For ZrS3 (P2_1/m), we look for the strain along [010] under uniaxial stress at which the transverse strain comes to 0.4 %, within 0.1 %. Each run is a calculation with r2SCAN+D3(BJ) in the unnamed plane-wave code. Calculations are available only at the following settings: -3, -1.5, +1.5 and +3 %.

We start at +1.5 % and obtain -0.4 %.

The value so far is too low. Since a crystal that is stretched in one direction usually shrinks across it, the next setting should lie on the side this indicates, so we try -3 %. It gives 0.7 %.

A straight line through the last two runs reaches the target at about -1.8 %. The nearest available setting is -1.5 %, which gives 0.4 %.

The search therefore ends after three runs, since the result is within the tolerance.

The following table gathers every run from this section, in the order in which it was performed.

| strain (%) | transverse strain (%) |
|---|---|
| 1.5 | -0.4 |
| -3 | 0.7 |
| -1.5 | 0.4 |